We look for the biaxial strain in the (001) plane that brings the minimum direct gap of Al3GaIn2P2N4 (P1) to 2.21 eV, allowing a deviation of 0.03 eV. Each run uses HSE06@PBE in GPAW 26.7.0. All crystal structures had first been relaxed with PBE, and the calculations start from these. Runs are possible at 0, +1.2, +2.4 and +3.6 % and at no other setting.

The first run, at +3.6 %, gives 1.78 eV. Next comes +2.4 %, which gives 1.98 eV. It is chosen because the first run, made at the extreme setting, gave a value that was too low, so only settings on the opposite side are left to try. From a straight line through the two latest points, the target should be near +1.0 %. At +1.2 %, the nearest possible setting, we get 2.19 eV. Since this value lies within the tolerance, no further run is needed.

The table below lists every run described above, in the order in which it was made.

```
strain (%)  minimum direct gap (eV)
3.6                            1.78
2.4                            1.98
1.2                            2.19
```